Elemental crystals: picking one by its longitudinal speed of sound

We search 11 elemental crystals for a longitudinal speed of sound of 3.649 km/s, within 0.100 km/s, calculating one candidate at a time with LAK in VASP.

Earlier calculations already give the volume per atom of each candidate, so we list them here.

| candidate | structure | volume per atom (Å³) |
|---|---|---|
| Pt | fcc | 16.0 |
| Ta | bcc | 19.0 |
| Cr | bcc | 11.7 |
| Mo | bcc | 16.3 |
| Ru | fcc | 14.1 |
| Co | fcc | 11.6 |
| Ge | diamond | 24.3 |
| Sn | diamond | 38.1 |
| Rh | fcc | 14.5 |
| Ti | fcc | 18.2 |
| Au | fcc | 19.3 |

Here the volume per atom helps us. For elemental crystals, earlier results show that a larger volume per atom mostly means a lower longitudinal speed of sound, so we pick candidates accordingly.

We start with Ge, and its longitudinal speed of sound comes out at 5.187 km/s. That lands too high. We choose Sn, which has a larger volume per atom of 38.1 Å³, and get 3.601 km/s. That is the one we want, so we stop the search after two runs.